Which biaxial strain in the (001) plane gives the wanted volume per atom for Ga2AsP (Cm)

This search looks for the biaxial strain in the (001) plane that gives Ga2AsP (Cm) a volume per atom of 23.561 Å³. The tolerance is 0.060 Å³. Each run uses GFN1-xTB in tblite. Settings are fixed in advance. They are 0, +1.5, +3 and +4.5 %, and runs are possible at these only.

The search starts at 0 %. The result is 23.166 Å³. So far the result is too low. Since stretching a crystal usually gives it more volume, the search moves to +3 %. That run gives 23.995 Å³. A straight line through the last two runs reaches the target at about +1.4 %. The nearest available setting is +1.5 %. It gives 23.579 Å³. The target is met. The search ends here, after three runs.